The elastic constant C44 of 11 crystals of space group P6_3/mmc is computed candidate by candidate at the PET-OMat-S level in UPET until a value of 26 GPa within 6 GPa is obtained.

The following table lists the candidates together with their volume per atom, taken from earlier calculations.

| candidate | volume per atom (Å³) |
|---|---|
| Ti4SiN3 | 11.0 |
| CsZrCl3 | 30.9 |
| Zn3Pt2 | 17.7 |
| Nb2SnC | 16.1 |
| RbTaBr3 | 31.6 |
| Ta2NbN3 | 11.0 |
| Hf2ZnC | 16.5 |
| Zr2VC | 16.3 |
| GaGeN2 | 12.3 |
| Mg | 22.8 |
| RbBiTe2 | 40.0 |

Candidates are selected on the basis that, for crystals of space group P6_3/mmc, earlier results mostly link a larger volume per atom with a lower elastic constant C44.

The search begins with Ta2NbN3, for which an elastic constant C44 of 210 GPa is calculated.

The result lies above the target, and the next candidate is therefore RbTaBr3, whose volume per atom is larger at 31.6 Å³. A value of 8 GPa is obtained.

A straight line through the last two results places the target at a volume per atom of about 29.8 Å³. Of the remaining candidates, CsZrCl3 (30.9 Å³) lies closest and gives 8 GPa.

A smaller volume per atom is sought next because the value is too low, and Zn3Pt2, with a volume per atom of 17.7 Å³, gives 33 GPa.

The target is estimated at a volume per atom of about 21.4 Å³ by a straight line through the last two points, and Mg, with 22.8 Å³, is the closest remaining choice. It gives 15 GPa.

The search was concluded without a match. Based on the results obtained and the selection rule applied, the sought crystal is expected to have a volume per atom between 17.7 Å³ and 22.8 Å³, but no untried candidate falls within this interval. The closest result, 33 GPa, was obtained for Zn3Pt2.